## Finding a crystal with a target effective hole mass among crystals of 5 elements

We searched 9 crystals of 5 elements for one with an effective hole mass of 0.739 mₑ, to within 0.050 mₑ. Candidates were calculated one after the other with TASK in GPAW. The geometries entering these calculations come from a prior relaxation with r2SCAN.

The table below gives the band gap for each candidate, as obtained in earlier calculations.

```
candidate,band gap (eV)
Mg2ZnCd2Se2S3 (Cm),3.217
In2CdSnAs2P2 (Fmm2),1.016
Mg3Zn2Cd5Se4S6 (P1),2.923
CdCuAgSnSe4 (I-4),0.373
MgHfCdGeO6 (R3),4.695
ZrSi2Ge4SnO16 (Cm),3.650
Mg7Zn2CdSe4S6 (P1),4.029
Cu4Hg2GeSnS8 (Amm2),0.512
GaAuHg2Se3S (Cm),0.497
```

The choice is guided by earlier results for crystals of 5 elements: those with a larger band gap mostly also have a larger effective hole mass.

1. The first candidate is Mg2ZnCd2Se2S3, whose effective hole mass comes out as 0.791 mₑ.
2. Too high a value calls for a smaller band gap. The next candidate is Mg3Zn2Cd5Se4S6, at 2.923 eV, and it gives 0.745 mₑ.

This crystal is the one we were looking for, and the search ends here.